Which biaxial strain in the (001) plane gives the wanted density for Sr2ZrHfO6 (I4/m)

The task is to find the biaxial strain in the (001) plane at which the density of Sr2ZrHfO6 (I4/m) reaches 6.40 g/cm³, within 0.01 g/cm³. Calculations with CHGNet 0.3.0 in the chgnet package answer it. Only -1.5, -1, -0.5 and 0 % can be used. Other settings are not available for runs.

The opening run uses 0 %. It yields 6.35 g/cm³.

The value so far is too low. It is known that stretching a crystal usually lowers its density. The next setting is therefore −0.5 %. It gives 6.40 g/cm³. The result meets the target of 6.40 g/cm³ within the tolerance. The search stops after two runs.